We searched 9 crystals that contain nickel for one with a density of states near the Fermi level of 0.786 states/eV per atom, within 0.030 states/eV per atom, calculating the density of states near the Fermi level of each candidate in turn with PBE in ABINIT 10.8.3. The table below gives the mean atomic mass of every candidate, which was known beforehand.

```
candidate,structure,mean atomic mass (u)
Al3Ni3CuPt,P4mm,64
NiW3,Cu3Au type,153
NiCu3,Cu3Au type,62
NiSiGe,half-Heusler,53
AlNi,CsCl type,43
Ta3Ni,Cu3Au type,150
CoNiRu2,P-6m2,80
Al3Ni2Rh,P4/mmm,50
Sr2Ni2O5,P4/mmm,41
```

The choice of the next candidate followed earlier results for crystals that contain nickel, in which a higher mean atomic mass was mostly accompanied by a higher density of states near the Fermi level.

We started with Al3Ni2Rh, which gave 0.385 states/eV per atom. The value fell short of the target, so the search turned to a crystal with a higher mean atomic mass, CoNiRu2 at 80 u. The result was 1.106 states/eV per atom. Drawing a straight line through the last two results gave a mean atomic mass of about 67 u for the target. We chose Al3Ni3CuPt, whose mean atomic mass of 64 u was nearest among those left, and obtained 0.428 states/eV per atom. The search was closed after three runs without a result. Judging by the computed values and the rule used to choose candidates, the wanted mean atomic mass lay between 64 u and 80 u. None of the untried candidates had a mean atomic mass in that interval. CoNiRu2's value of 1.106 states/eV per atom was the closest one reached.